This section determines the biaxial strain in the (001) plane required for V3Si (Pm-3n) to reach a density of 5.93 g/cm³ within 0.01 g/cm³. All runs were performed in the unnamed plane-wave code at the PBEsol level. Calculations are available only at 0, +0.5, +1 and +1.5 %.

Starting at 0 % gave 5.98 g/cm³. Because stretching a crystal usually lowers its density, a result that is too high indicates on which side the next setting lies. +0.5 % was therefore run, giving 5.96 g/cm³. The last step went in the right direction but not far enough, so the next run was made further on, at +1 %. It gave 5.93 g/cm³. This lies within the tolerance, and the search was completed.

The sequence of runs is reproduced in the table that follows.

```
strain (%)  density (g/cm³)
0                      5.98
0.5                    5.96
1                      5.93
```